The band gap of Ga2CdSe4 (I-4) depends on the share of Ga replaced by Al. Using r2SCAN in VASP, we search for the setting that brings it to 2.02 eV, within 0.04 eV. Calculations can be carried out only at the following settings: 0, 25, 50, 75 and 100 %.

At 75 %, the calculation yields 2.34 eV. This is too high. Since a single run does not show in which direction to proceed, a second run is made at 50 %. It gives 2.16 eV. The last two runs suggest, by a linear estimate, a setting of about 31 %. The closest one available is 25 %, and it yields 2.04 eV. The result falls within the tolerance, and the search stops after three runs.